**Tuning the Fermi velocity of MoP (WC type) by biaxial strain in the (10-10) plane**

To find the biaxial strain in the (10-10) plane at which MoP (WC type) had a Fermi velocity of 5.980 ×10⁵ m/s, within 0.005 ×10⁵ m/s, a series of PBE calculations was run in the unnamed code. Runs could be performed only at -3, -2, -1 and 0 %.

At 0 %, the first run gave 5.998 ×10⁵ m/s.

Since the first run was at the limit of the range and gave too high a value, every remaining candidate lay on one side of it. The following run used -2 % and returned 5.933 ×10⁵ m/s.

A straight line through the last two runs reached the target at about -0.6 %. The nearest available setting was -1 %, which gave 5.979 ×10⁵ m/s.

The result lay within the tolerance of the target, so the search for 5.980 ×10⁵ m/s was complete after three runs.

Each run described above appears in the table below, ordered by when it was made.

<table>
<tr><th>strain (%)</th><th>mean Fermi velocity (×10⁵ m/s)</th></tr>
<tr><td>0</td><td>5.998</td></tr>
<tr><td>-2</td><td>5.933</td></tr>
<tr><td>-1</td><td>5.979</td></tr>
</table>